Which biaxial strain in the (001) plane gives In2SiGeO7 (Cm) a band gap of 2.450 eV, within 0.010 eV? This is found by calculation, with PBEsol in GPAW 26.7.0. Calculations are limited to -2, -1, 0, +1 and +2 %.

The first run, at 0 %, gives 2.514 eV. That is too high, and one run does not show which way to go. A second run at -2 % gives 2.579 eV.

On a linear estimate the target lies at about +2.0 %. The nearest setting that can be used is +2 %. It gives 2.342 eV. The target lies between the results at 0 % and +2 %, so the next run is at +1 %. It gives 2.450 eV. This lies close enough to the target of 2.450 eV, and the search stops after four runs.